This search covers 10 crystals that contain barium. The target is a band gap of 2.484 eV, within 0.100 eV, calculated with PBEsol in GPAW for one candidate at a time. The structures used were those relaxed previously with PBE, a separate method. Known values of the mean atomic mass for the candidates are as follows.

| candidate | mean atomic mass (u) |
|---|---|
| BaSrTi2O6 (R3m) | 41.67 |
| Ba2RuSnO6 (C2/m) | 59.04 |
| BaMoO4 (I4_1/a) | 49.55 |
| BaSrTa2O6 (Amm2) | 68.28 |
| Ba2Sb (I4/mmm) | 132.14 |
| BaCaCd4Sb4 (P2/m) | 111.41 |
| Ba2TiO4 (I4/mmm) | 55.22 |
| Ba2TaBiO6 (R-3) | 76.06 |
| Ba2TaBiO6 (C2/m) | 76.06 |
| BaCu2As2 (I4/mmm) | 82.85 |

The choice is guided by earlier results for crystals that contain barium: in these, a higher mean atomic mass mostly accompanies a smaller band gap.

The calculation for BaMoO4, the first candidate, gives a band gap of 3.760 eV.

This is too high, so a crystal with a higher mean atomic mass is taken next: Ba2TaBiO6 (R-3), whose mean atomic mass is 76.06 u. It gives 2.486 eV.

With the target at 2.484 eV, this result is close enough, and the search concludes with this crystal.